# Matching a target maximum zone-centre phonon frequency without LO shift among crystals of space group P6_3/mmc

The question is which of 11 crystals of space group P6_3/mmc has a maximum zone-centre phonon frequency without LO shift of 677 cm⁻¹, within 20 cm⁻¹. To answer it, the maximum zone-centre phonon frequency without LO shift is calculated with r2SCAN in the unnamed code, one candidate after the other. Below, the bulk modulus of each candidate is given as found in earlier calculations.

\begin{tabular}{lr}
\hline
candidate & bulk modulus (GPa) \\
\hline
ScN & 171.8 \\
SrCuN & 95.1 \\
TaC & 268.3 \\
GaCuO2 & 174.8 \\
MnNiSn & 108.2 \\
LiAuGe & 73.9 \\
Hf2SN2 & 179.8 \\
GaInO3 & 197.8 \\
YN & 137.4 \\
Ta4SiC3 & 281.1 \\
Ti2AlB & 116.9 \\
\hline
\end{tabular}

The choice here is guided by earlier results for crystals of space group P6_3/mmc: a higher bulk modulus mostly comes with a higher maximum zone-centre phonon frequency without LO shift.

We start with Ti2AlB, which gives 620 cm⁻¹. Since the value is too low, we turn to YN, with a higher bulk modulus of 137.4 GPa. The result is 439 cm⁻¹. The result for YN moved away from the target, against the rule of thumb, so the bulk modulus does not account for everything. The search goes on. Since the value is too low, we turn to GaInO3, with a higher bulk modulus of 197.8 GPa. The result is 674 cm⁻¹. This is the crystal that was sought, and no further candidates need to be checked.